# Lattice parameter c of Cs4Au7Sn2 (R-3m) as a function of share of Cs replaced by Rb

We seek the share of Cs replaced by Rb that brings the lattice parameter c of Cs4Au7Sn2 (R-3m) to 29.42 Å, within 0.01 Å, using PET-OMat-S calculations in UPET 0.3.1. Runs can be made only at 0, 25, 50, 75 and 100 %.

At 75 %, the first run gives 29.45 Å. The result exceeds the target. To find the direction, a second run is made at 50 %, giving 29.63 Å.

The step moved away from the target. Reversing, to 100 %, gives 29.38 Å. Search ended without a match. Adjacent settings 75 % and 100 % bracket 29.42 Å, yet neither is within the tolerance. The nearer result is that of 75 %, 29.45 Å. By linear interpolation, the target would be reached at about 86 %.